The question is which of 10 crystals that contain selenium has a bulk modulus of 49.1 GPa, within 1.0 GPa. The bulk modulus is calculated with HSE06+D3(BJ) in the unnamed plane-wave code, one candidate at a time. From earlier calculations, the mean nearest-neighbour distance of each candidate is already known:

| candidate | structure | mean nearest-neighbour distance (Å) |
|---|---|---|
| SeCO | R3m | 1.3339 |
| Ga2Se2S3 | C2/m | 2.3437 |
| Ga4SeS3 | Cm | 2.3333 |
| GaSe | R3m | 2.4364 |
| La2SeCl2F2 | R-3m | 2.6669 |
| Ga4Se3S | Cm | 2.3968 |
| Ga2SeS4 | C2/m | 2.2765 |
| PH2SeC8F3 | P-1 | 1.3417 |
| GaInSeS2 | Cmc2_1 | 2.3412 |
| Ga2SeS | Cm | 2.3506 |

For crystals that contain selenium, earlier results suggest that a larger mean nearest-neighbour distance usually comes with a higher bulk modulus, so the choice follows that trend.

The first candidate is GaSe, and its bulk modulus comes out as 37.4 GPa.

With the last result too low, La2SeCl2F2 follows (mean nearest-neighbour distance 2.6669 Å, which is larger), and it gives 48.6 GPa.

It falls within the tolerance, so the crystal has been found.